Goal: among 13 crystals of space group R3m, one with a density of 3.634 g/cm³, within 0.200 g/cm³. Candidates run one by one with PBE in VASP 6.6.1. Each candidate with its known mean atomic mass:

| candidate | mean atomic mass (u) |
|---|---|
| Al4BiAs3O12 | 36.7 |
| GaAg3Pd3Sb | 104.3 |
| Mg3HgTe4 | 98.0 |
| Zr2SiGeO8 | 34.3 |
| Al6GaP7 | 32.0 |
| AlGa3AsP3 | 50.5 |
| V2CoNiSi8 | 37.0 |
| MgSnBi2 | 140.2 |
| Al4SnC2 | 35.8 |
| Zn4SeS3 | 54.6 |
| Al2In3Sb2As3 | 86.7 |
| Ti2V2WC5 | 44.2 |
| HfAlSiC | 61.4 |

For crystals of space group R3m, earlier results link a higher mean atomic mass mostly to a higher density, which guides the next choice. Beginning with Ti2V2WC5, the result is 7.510 g/cm³. This is too high, so a crystal with a lower mean atomic mass is taken next: Al6GaP7, whose mean atomic mass is 32.0 u. It gives 2.550 g/cm³. The last two results, joined by a straight line, reach the target at a mean atomic mass of approximately 34.7 u. The next candidate is therefore Zr2SiGeO8 (34.3 u), giving 2.284 g/cm³. The result for Zr2SiGeO8 goes the wrong way. Mean atomic mass does not decide everything. Search goes on. As the result is too low, we proceed to V2CoNiSi8, whose mean atomic mass of 37.0 u is higher. The calculation gives 4.361 g/cm³. The result is too high, so Al4SnC2 follows, its mean atomic mass lower at 35.8 u. Result 3.768 g/cm³. This crystal meets the target of 3.634 g/cm³ within tolerance. Search ends.